Goal: find the pressure at which NbW2Mo (Pm) has a lattice parameter b of 4.4797 Å, give or take 0.0020 Å. Method: r2SCAN in GPAW. The runs are limited to the following settings: 0, 2, 4 and 6 GPa.

Run 1 at 0 GPa comes out at 4.5127 Å. Pressure usually shortens the lattice parameters. Given that the value is too high, 2 GPa is the sensible next setting, and it gives 4.5019 Å.

The last two runs, joined by a straight line, hit the target at roughly 6.1 GPa. 6 GPa is the nearest setting I can use, and it gives 4.4811 Å. Good enough. The search ends here, after three runs in total.